Calculations with PBE, run in the unnamed plane-wave code, are made one candidate at a time to find which of 12 chlorine-doped crystals reaches a substitution energy of 3.547 eV, within 0.100 eV.

Below, the change in volume per atom of each candidate is given as found in earlier calculations.

| candidate | crystal structure | defect | change in volume (%) |
|---|---|---|---|
| MgZnCd2S2O2 | Amm2 | Cl-doped, cell of 32 atoms | 2.27 |
| La6In2CO | P4/mmm | Cl-doped, cell of 40 atoms | 2.84 |
| Ga2S3 | Cc | Cl-doped, cell of 30 atoms | 2.17 |
| Ba2SrZr2SnO9 | Cmmm | Cl-doped, cell of 30 atoms | 8.17 |
| Mg3AlGaO6 | R3m | Cl-doped, cell of 44 atoms | 4.30 |
| SrAg4PbO4 | C2 | Cl-doped, cell of 30 atoms | 5.76 |
| TiV3O8 | Cmmm | Cl-doped, cell of 24 atoms | 8.21 |
| SrCa2Cu3O6 | Cmmm | Cl-doped, cell of 24 atoms | 5.77 |
| Al2S3 | Cc | Cl-doped, cell of 30 atoms | 1.71 |
| MnZn2Te3 | Imm2 | Cl-doped, cell of 36 atoms | 0.13 |
| TiNbInC | P-6m2 | Cl-doped, cell of 32 atoms | 2.35 |
| Pb3TeS2 | P-3m1 | Cl-doped, cell of 24 atoms | -0.75 |

The choice here is guided by earlier results for chlorine-doped crystals: a larger change in volume per atom mostly comes with a higher substitution energy. Calculating Cl-doped Mg3AlGaO6 first gives a substitution energy of 6.998 eV. Since the value is too high, we turn to Cl-doped Pb3TeS2, with a smaller change in volume per atom of -0.75 %. The result is -0.615 eV. A linear estimate from the last two results places the target near a change in volume per atom of 2.01 %. The closest remaining candidate is Cl-doped Ga2S3 (2.17 %), which yields 0.594 eV. The value falls short of the target, so the next choice is Cl-doped TiNbInC, whose change in volume per atom is larger at 2.35 %. Its result is 2.816 eV. Since the value is too low, we turn to Cl-doped La6In2CO, with a larger change in volume per atom of 2.84 %. The result is 3.009 eV. The search ends here without a match. From the results so far and the rule that guided the search, the wanted crystal should have a change in volume per atom between 2.84 % and 4.30 %, but none of the untried candidates falls in that range. The closest result came from Cl-doped La6In2CO, at 3.009 eV.